The density of states near the Fermi level of HfSn3S8 (single layer) depends on the share of S replaced by Te. We look for the share of S replaced by Te that gives 0.176 states/eV per atom, within 0.010 states/eV per atom. For this we run r2SCAN calculations in VASP. Settings in between cannot be run. The allowed settings are 25, 50, 75 and 100 %.

A first run at 75 % gives 0.267 states/eV per atom. This value is too high. One run does not show which way to go. So we make a second run at 25 %. It gives 0.136 states/eV per atom. Draw a straight line through the last two results. It meets the target near 40 %. The closest setting we can use is 50 %, which gives 0.174 states/eV per atom. The tolerance is met. The search took three runs in total.